### Finding the strain along [100] under uniaxial stress that gives Mn3Ga (I4/mmm) the right volume per atom

The aim here is to find the strain along [100] under uniaxial stress at which the volume per atom of Mn3Ga (I4/mmm) reaches 12.529 Å³, within 0.004 Å³. Calculations with PET-OMat-S in UPET 0.3.1 provide the answer. Because runs can only be performed at 0, +1, +2 and +3 %, the question comes down to choosing among these settings.

At +2 %, the opening run comes out at 12.477 Å³.

So far the result is too low. Physics offers a guide here: stretching a crystal usually gives it more volume. Following that hint, the next run uses +3 % and yields 12.527 Å³.

This result is close enough to the target of 12.529 Å³, and the search stops.